I want to find which of 11 crystals of space group P-3m1 has a mean nearest-neighbour distance of 2.062 Å, within 0.020 Å. I calculate the mean nearest-neighbour distance for one candidate at a time with PET-OMAD-S+D3(BJ) in UPET. Candidates with their mean atomic mass, known in advance:

```
candidate	mean atomic mass (u)
Sc2AlN3	26.49
WTeS	114.50
Rb2PdC2	60.28
YSc2N3	36.81
W2Se3S	106.11
BiSe	143.98
K2PdC2	41.73
Cs2PdC2	79.25
W2TeSe3	122.03
NiO2	30.23
WMoSe4	99.28
```

For crystals of space group P-3m1, earlier results suggest that when the mean atomic mass is higher, the mean nearest-neighbour distance is mostly larger as well. That guides my next pick. For Cs2PdC2, the first candidate, the result is 2.180 Å. The result is above the target, so I picked Rb2PdC2, with a lower mean atomic mass of 60.28 u. Result: 2.121 Å. The last two results point, along a straight line, to a mean atomic mass near 41.31 u. I ran K2PdC2, whose mean atomic mass is 41.73 u, and got 2.065 Å. That matches 2.062 Å within tolerance, so I have my crystal.